Finding a wanted effective electron mass among crystals that contain cadmium

Among 11 crystals that contain cadmium, we look for an effective electron mass of 0.61 mₑ, with a tolerance of 0.02 mₑ. The effective electron mass is calculated with PBE in VASP 6.6.1, one crystal after another. Here are the band gaps of the candidates, from calculations done before.

\begin{tabular}{lrr}
\hline
candidate & structure & band gap (eV) \\
\hline
Cd4Te3Se & Cm & 0.388 \\
Sc2GaInCd2C4 & I-42m & 0.388 \\
Cd12TeSe9S2 & Cm & 0.594 \\
K2CdSe2O6 & R-3m & 3.533 \\
Zn3CdSe4 & R3m & 0.728 \\
Li4Zn3CdP4 & P-43m & 1.229 \\
ZnBeCd2Se4 & Pm & 0.919 \\
Mg3Cd5O8 & Pm & 0.633 \\
Cs2CdAu4S4 & Ibam & 2.100 \\
HfCdO3 & R32 & 2.276 \\
MgZnCd2S2O2 & Amm2 & 1.095 \\
\hline
\end{tabular}

In earlier results for crystals that contain cadmium, a larger band gap usually came with a larger effective electron mass. The search makes use of this. The first candidate is MgZnCd2S2O2, and its effective electron mass comes out as 0.17 mₑ. Too low, so we pick a larger band gap. For K2CdSe2O6, with 3.533 eV, we get 0.61 mₑ. This crystal is the one we were looking for.